The search is for a crystal among 10 crystals that contain indium whose minimum direct gap is 0.84 eV within 0.09 eV. Calculations with optB88-vdW in VASP are done for one candidate at a time. Geometries were taken from a previous relaxation with PBE. Values of mean atomic mass are known in advance for all candidates and are shown below.

```
candidate,mean atomic mass (u)
LiIn2CuS4 (I-4),53.5
In2O3 (Pbcn),55.5
ScInO3 (R3c),41.6
Sc5InN6 (C2/m),35.3
LiIn2CuSe4 (I-4),77.0
InBO3 (R-3c),34.7
Al3GaInAs5 (R3m),64.0
Sr2YInTe5 (Cmc2_1),113.0
ScInN2 (R-3m),46.9
LiInO2 (I4_1/amd),38.4
```

The choice was guided by a trend seen in earlier results for crystals that contain indium: a higher mean atomic mass mostly comes with a smaller minimum direct gap. For LiInO2, taken as the first candidate, 2.41 eV is obtained. As the result is above the target, LiIn2CuSe4 was chosen next for its higher mean atomic mass (77.0 u). This gives 0.36 eV. Taking the last two results as a straight line, the target corresponds to a mean atomic mass of roughly 68.0 u. Al3GaInAs5 (64.0 u) is the nearest remaining candidate, and 0.23 eV is obtained for it. The rule of thumb fails for Al3GaInAs5, whose result is further from the target. This shows that mean atomic mass is not the whole story, and the search continues. As the result is below the target, ScInN2 was chosen next for its lower mean atomic mass (46.9 u). This gives 2.33 eV. A linear estimate from the last two results places the target near a mean atomic mass of 59.0 u. The closest remaining candidate is In2O3, at 55.5 u, which gives 0.79 eV. This crystal is thus the one that was sought, found after five runs.